# Finding the thickness of a film with (10-10) faces that gives BeS (wurtzite) the wanted mean nearest-neighbour distance

The question is at which thickness of a film with (10-10) faces the mean nearest-neighbour distance of BeS (wurtzite) reaches 2.069 Å, within 0.002 Å. I answered it with r2SCAN calculations in GPAW. Only 8.9, 11.8, 14.8 and 17.7 Å are available as settings for the runs, so intermediate values can't be checked directly.

Starting at 17.7 Å, the result is 2.077 Å. That first value was too high, and because it came from the setting at the edge of the range, there's just one direction left to try. 11.8 Å came next and gave 2.060 Å.

The target lies between the results at 11.8 Å and 17.7 Å, so the next run is at 14.8 Å, in between. It gives 2.070 Å. Good enough, as it's inside the tolerance, and the search ends there.

Here is the complete set of runs in the order they were made:

```
thickness (Å)  mean nearest-neighbour distance (Å)
17.7                                         2.077
11.8                                         2.060
14.8                                         2.070
```